At which pressure does the volume per atom of Li2P3 (C2/m) hit 17.9 Å³, within 0.1 Å³? We find out by running PBE+D3(BJ) calculations in VASP. Keep in mind that the calculations can only be done at 0, 1.5, 3, 4.5 and 6 GPa.

At 3 GPa, the first result is 16.8 Å³.

So far the result is too low. We know that pressure lowers the volume per atom, so that points to 1.5 GPa as the next setting. It gives 17.3 Å³.

A straight line through the last two runs reaches the target at about -0.3 GPa. The nearest available setting is 0 GPa, which gives 17.9 Å³.

Good enough: it is inside the tolerance band around 17.9 Å³, so no further runs are needed.

Here is the full list of runs described above, in order:

| pressure (GPa) | volume per atom (Å³) |
|---|---|
| 3 | 16.8 |
| 1.5 | 17.3 |
| 0 | 17.9 |